Search over biaxial strain in the (0001) plane for a target minimum direct gap in Ga2InN3 (P3m1)

For Ga2InN3 (P3m1), the goal is a minimum direct gap of 1.115 eV within 0.005 eV, and the biaxial strain in the (0001) plane that gives it is sought through GLLB-SC calculations in GPAW. The crystal structures had been relaxed with PBEsol before these calculations. The available settings were limited to 0, +1, +2 and +3 %.

With the setting at 0 %, the first result is 1.012 eV. With the first setting already at the limit of the range and its result too low, every remaining candidate lies on one side. Next in line is +2 %, with a result of 1.102 eV.

The direction was right, the distance not. At +3 %, further on, the result is 1.115 eV. This is within the tolerance, and the search ends after three runs.

All runs described above are listed below in the order in which they were made.

| strain (%) | minimum direct gap (eV) |
|---|---|
| 0 | 1.012 |
| 2 | 1.102 |
| 3 | 1.115 |